**Searching crystals of space group C2/c for a target formation energy**

Which of 10 crystals of space group C2/c had a formation energy of -2.745 eV/atom, within 0.090 eV/atom? To find out, we calculated the formation energy of one candidate at a time, using PBEsol in Quantum ESPRESSO 7.5.

Earlier calculations had given us the volume per atom for each candidate. The table below lists them.

```
candidate,volume per atom (Å³)
Y2InN3,13.76
Cu2PtO2,12.15
Ga2Ge2O7,12.07
ScTaO4,10.87
Li2TiO3,8.53
SrC2S2N2,18.50
Y2Ge2O7,13.88
TiSiGe,14.62
NiP2,14.19
PtP2,16.48
```

From earlier results we knew that, for crystals of space group C2/c, the formation energy mostly rose with the volume per atom. So when we needed a higher formation energy, we looked at candidates with a larger volume per atom.

1. We started with NiP2. Its formation energy was -0.426 eV/atom.
2. The last value was too high, so we looked for a smaller volume per atom. With 8.53 Å³, Li2TiO3 fit, and it gave -2.729 eV/atom.

The value lay within the tolerance, so this crystal was the one, and the search was complete after two runs.